**Finding the shear strain between [010] and [001] that gives a target maximum zone-centre phonon frequency without LO shift for BaTiO3 (Amm2)**

The aim is the shear strain between [010] and [001] at which BaTiO3 (Amm2) has a maximum zone-centre phonon frequency without LO shift of 522.35 cm⁻¹ (tolerance 0.90 cm⁻¹). Runs were done with PBEsol in VASP 6.6.1. There are no runs outside 0, +1.5, +3 and +4.5 %, so intermediate settings cannot be checked.

At 0 % the result is 513.53 cm⁻¹. Too low at the extreme setting means the remaining settings are all on one side. The next run uses +3 % and returns 522.67 cm⁻¹. That is close enough to 522.35 cm⁻¹ to be within the tolerance, so no further runs are needed. The exact value 522.35 cm⁻¹ lies at about +2.89 %, by interpolation between runs.